This search covers 9 films with (100) faces. The target is a surface energy of 0.485 J/m², within 0.050 J/m². PET-MAD-S 1.6 calculations in UPET are run for one candidate at a time. Earlier calculations give the mean nearest-neighbour distance for every candidate. The following table lists them.

```
candidate         crystal structure    film  mean nearest-neighbour distance (Å)
Ag3Pd(100)                     Pnnm   7.5 Å                                2.796
Si2Ge3C(100)                   Imm2   7.3 Å                                2.046
LaZnSbO(100)                 P4/nmm   6.4 Å                                2.460
Pb6Te2SeS3(100)                C2/m  13.2 Å                                2.881
TaWN2(100)                     Imm2   8.8 Å                                2.123
Zn3Cd2TeSe4(100)               Imm2   8.5 Å                                2.489
LiAg3Cl4(100)                  C2/m  19.1 Å                                2.616
AuSn4(100)                     Ccce   6.6 Å                                2.720
HfO2(100)                  P4_2/mnm  12.1 Å                                2.021
```

Among films with (100) faces, a larger mean nearest-neighbour distance mostly goes with a lower surface energy. The search uses this rule to choose the next candidate.

We start with HfO2(100). The calculation gives 1.564 J/m².

This is too high. A crystal with a larger mean nearest-neighbour distance is next: Zn3Cd2TeSe4(100), with 2.489 Å. It gives 0.344 J/m².

The target is estimated at a mean nearest-neighbour distance of about 2.435 Å by a straight line through the last two points, and LaZnSbO(100), with 2.460 Å, is the closest remaining choice. It gives 0.809 J/m².

The search ends here without a match. The results so far and the search rule place the wanted crystal at a mean nearest-neighbour distance between 2.460 Å and 2.489 Å. None of the untried candidates has a mean nearest-neighbour distance in that range. The closest result was that of Zn3Cd2TeSe4(100), at 0.344 J/m².